Using r2SCAN in VASP, we calculate the minimum direct gap of 13 crystals that contain aluminium one by one until one reaches 0.99 eV within 0.10 eV. The table below lists the volume per atom of every candidate from earlier calculations.

```
candidate,structure,volume per atom (Å³)
Al4GaP5,Imm2,20.4
LuScAl2Se6,P2_1/c,23.3
AlGaAsP,Pmm2,21.5
Al2GaInSb4,P-4m2,30.7
Sc2AlGaS6,Cm,20.3
Al2InBP4,Cm,19.3
Al2In4Sb3As3,Cm,29.6
Al4N3F3,C2,9.6
Al7As6P,R3m,22.5
AlGa2N3,Cmc2_1,11.1
AlBSbP,P3m1,19.5
TaAlO4,P2/c,10.1
Al6As5P,Cm,22.4
```

Earlier work on crystals that contain aluminium shows the minimum direct gap mostly falling as the volume per atom rises, so candidates with a larger volume per atom are expected to have a smaller minimum direct gap. Sc2AlGaS6 comes first and gives 1.14 eV. Too high. The next candidate, AlGaAsP, has a larger volume per atom (21.5 Å³) and yields 1.80 eV. Contrary to the rule of thumb, AlGaAsP takes the value further from the target. The volume per atom alone does not decide the outcome, and we continue. Since the value lies above the target, we choose a larger volume per atom and calculate LuScAl2Se6 (23.3 Å³), which gives 1.03 eV. LuScAl2Se6 meets the target with 1.03 eV, after three runs.